Finding the biaxial strain in the (100) plane that gives MgZnSe2 (Cm) a chosen in-plane stress

This section searches for the biaxial strain in the (100) plane that gives MgZnSe2 (Cm) an in-plane stress of 0.851 GPa, within 0.100 GPa, using PBEsol in SIESTA. The available settings are -1.6, -0.8, +0.8 and +1.6 %. Calculations at any other setting cannot be requested.

At +1.6 %, the first calculation gives 1.219 GPa. The next run uses +0.8 %. It was chosen because the value so far is too high and because more stretching needs more tensile stress. The result is 0.603 GPa. No available setting meets the tolerance. The neighbouring settings +0.8 % and +1.6 % bracket the target of 0.851 GPa, yet both miss it. Of these, +0.8 % comes closest with 0.603 GPa. Interpolating linearly between their results puts the target at about +1.12 %.